Which of 9 crystals with the wurtzite structure has a band gap of 1.177 eV, within 0.050 eV? The band gap is calculated with r2SCAN+D3(BJ) in the unnamed code, one candidate at a time.

The table below gives the volume per atom of every candidate. These values come from earlier calculations.

| candidate | volume per atom (Å³) |
|---|---|
| AlN | 10.305 |
| CdSe | 28.398 |
| CdS | 25.013 |
| AlAs | 22.577 |
| SiSn | 26.866 |
| InP | 25.412 |
| BSb | 17.789 |
| CdTe | 34.638 |
| AlP | 20.308 |

Earlier work on crystals with the wurtzite structure shows a trend. A larger volume per atom mostly comes with a smaller band gap. The next candidate is chosen with this in mind.

1. The search begins with CdS, which gives a band gap of 1.670 eV.
2. The result is too high. We turn to a larger volume per atom and choose CdSe (28.398 Å³). It yields 1.143 eV.

This is the crystal that was sought.